Task: among 11 crystals of two elements, find one whose density is 9.4 g/cm³, within 0.3 g/cm³. Candidates are computed one after another. We use PBEsol in VASP 6.6.1.

Below, each candidate appears with its known mean atomic mass.

```
candidate   structure  mean atomic mass (u)
NiSi2        fluorite                  38.3
SrO          wurtzite                  51.8
Cu3Pt      Cu3Au type                  96.4
MoH2         fluorite                  32.7
Ni3Ge      Cu3Au type                  62.2
HfO2            P-43m                  70.2
InSe               Cm                  96.9
AlCu3      Cu3Au type                  54.4
HfSi7           P-43m                  46.9
SrC2           I4/mmm                  37.2
GaS          P6_3/mmc                  50.9
```

Among crystals of two elements, a higher mean atomic mass mostly goes with a higher density. Earlier results show this. We use it to pick the next candidate. First candidate: AlCu3, with a density of 7.5 g/cm³. The result lies below the target. So we move to a higher mean atomic mass. HfO2, with 70.2 u, gives 10.9 g/cm³. A linear estimate asks for a mean atomic mass of about 63.2 u. Of the remaining crystals, Ni3Ge is nearest, with 62.2 u. This gives 9.4 g/cm³. This matches the target of 9.4 g/cm³. The crystal sought is found after three runs.